# Electron affinity across films with (100) faces: search for a target value

The task was to identify, among 10 films with (100) faces, a crystal with an electron affinity of 3.64 eV ± 0.10 eV. I calculated candidates one by one using PBE0@PBE in GPAW. I took the structures from an earlier relaxation at the PBE level.

Earlier calculations provide the band gap for all candidates. I list them here.

| candidate | crystal structure | film | band gap (eV) |
|---|---|---|---|
| GaIn2N3(100) | Cmc2_1 | 15.6 Å | 1.819 |
| Li2CN2(100) | I4/mmm | 3.7 Å | 5.267 |
| SiO2(100) | P4_12_12 | 12.7 Å | 5.038 |
| SrCaH4(100) | Pmn2_1 | 7.5 Å | 4.840 |
| Ba4In2Te2S5(100) | P4/mbm | 4.2 Å | 3.243 |
| Pb5TeS4(100) | C2/m | 12.4 Å | 1.968 |
| SiGeN2O(100) | P2_1 | 14.5 Å | 5.119 |
| ZrHfO4(100) | P2_1 | 15.3 Å | 6.094 |
| Al2SeS(100) | Pmn2_1 | 9.4 Å | 2.433 |
| Ga2O3(100) | C2/m | 18.2 Å | 4.409 |

Among films with (100) faces, earlier results indicate that a larger band gap usually comes with a smaller electron affinity. This tells me which candidate to try.

1. My first calculation was for GaIn2N3(100). It gave 4.43 eV.
2. Since the value exceeds the target, I took Al2SeS(100), whose band gap is larger at 2.433 eV. The result was 3.55 eV.

This crystal is the one I was looking for.